Screening crystals of space group P6_3/mmc for a target maximum instantaneous d-shell moment

This search covers 12 crystals of space group P6_3/mmc. It seeks a maximum instantaneous d-shell moment of 1.68 μB (tolerance 0.04 μB) and calculates it with PBEsol+DMFT in w2dynamics for one candidate at a time. Structural relaxation used a different method, r2SCAN. The calculations assume a paramagnet at 600 K.

Known maximum lasting d-shell moment of the candidates, from earlier calculations, is listed below.

| candidate | max. lasting moment of a d shell (μB) |
|---|---|
| ZrAlNi2 | 0.03 |
| V2AlN | 0.20 |
| TiAg3 | 0.97 |
| Ti2S | 0.10 |
| Ti3GaN2 | 0.12 |
| V2SnC | 0.22 |
| TaRu3 | 0.13 |
| Ti2Al | 0.30 |
| Pd | 0.14 |
| TaNi3 | 0.04 |
| BaPdO3 | 0.00 |
| Fe3Ge | 1.59 |

Earlier results show a pattern for crystals of space group P6_3/mmc. Those with a larger maximum lasting d-shell moment mostly also have a larger maximum instantaneous d-shell moment, which guides the next pick.

The search starts with ZrAlNi2, which gives 1.01 μB. Too low. Next comes TiAg3, with a larger maximum lasting d-shell moment of 0.97 μB, giving 1.89 μB. Too high. Next comes Ti2Al, with a smaller maximum lasting d-shell moment of 0.30 μB, giving 1.68 μB. This is the crystal the search was for, and no further candidate is checked.